Goal: pick, from 11 crystals of four elements, a crystal with a cohesive energy of 2.610 eV/atom within 0.070 eV/atom. The cohesive energy comes from RPA@HF runs in VASP 6.6.1, one candidate at a time. A prior r2SCAN relaxation fixes the structures used here. The table below lists the known mean atomic mass of each candidate.

| candidate | mean atomic mass (u) |
|---|---|
| AlInBP3 (Cm) | 41 |
| BeAl2SiAs4 (I-42m) | 49 |
| AlPSe2S2 (C2) | 47 |
| Cs2Ca2AsP (P4mm) | 75 |
| ZnAlPSe (R3m) | 51 |
| InTlTeS4 (I-4) | 82 |
| Be2AlCuS4 (I-42m) | 30 |
| ZnAlSbSe (R3m) | 73 |
| Sr2SiGeN4 (I-4) | 41 |
| AgCSN (R3m) | 41 |
| AgGeBO4 (I-4) | 36 |

Earlier results for crystals of four elements show that a higher mean atomic mass mostly goes with a lower cohesive energy. This guides the choice of the next candidate.

Starting with ZnAlPSe, we obtain 3.272 eV/atom. Above target. Next comes ZnAlSbSe, with a higher mean atomic mass (73 u), and the result is 2.837 eV/atom. The result exceeds the target. We move to a higher mean atomic mass and take Cs2Ca2AsP (75 u), which yields 2.668 eV/atom. The result lies within the tolerance, so this is the crystal we look for, found after three runs.